**Finding the isotropic strain that gives Cr (Pm-3m) a chosen shortest interatomic distance**

Our question concerns Cr (Pm-3m): which isotropic strain yields a shortest interatomic distance of 2.30 Å within 0.01 Å? We proceed by running PBE calculations in the unnamed plane-wave code. Calculations are available only at -1.72, 0, +0.85 and +4.85 %, so the answer has to be one of these settings.

Starting at 0 %, we find 2.34 Å.

At present the result is too high. We know that stretching the lattice lengthens the bonds, and this points towards −1.72 %. That setting gives 2.30 Å. Since this is within the tolerance of the target value, the search is complete after two runs.